## Search among crystals that contain arsenic for a set effective electron mass

We search 14 crystals that contain arsenic for an effective electron mass of 0.841 mₑ, allowing 0.030 mₑ. The effective electron mass of each candidate is computed separately with mBJ in VASP. All crystals entered the calculations in structures previously relaxed with PBE. Earlier calculations give the minimum direct gap of each candidate:

```
candidate  structure  minimum direct gap (eV)
RbCd2AsS       I-4m2                      0.8
AlGa2AsP2       P3m1                      2.2
LiZr2AsO6     P4/mmm                      1.9
In4As3P        I-42m                      0.6
AlGa2As2P       Imm2                      2.0
Al2InAs2P       Imm2                      1.9
Ga5As4P          I-4                      1.5
AgHgAsS3          Cc                      1.9
Mg2HgAsP        P3m1                      0.4
KCa4AsO3       P-6m2                      3.4
CsAsH2O4      P2_1/m                      6.4
Al4AsP3        P-4m2                      2.3
Al2AsP           R3m                      2.8
PbAs2S4         Pnma                      1.3
```

For crystals that contain arsenic, earlier results link a larger minimum direct gap to a larger effective electron mass in most cases. Candidates are picked with this in mind.

We begin with Mg2HgAsP, which gives 0.243 mₑ.

Too low. The next choice is KCa4AsO3, whose minimum direct gap of 3.4 eV is larger, and its result is 0.722 mₑ.

Since the value is below the target, we turn to CsAsH2O4, with a larger minimum direct gap of 6.4 eV. It returns 0.843 mₑ.

That meets the target of 0.841 mₑ within the tolerance. The search ends here, after three runs.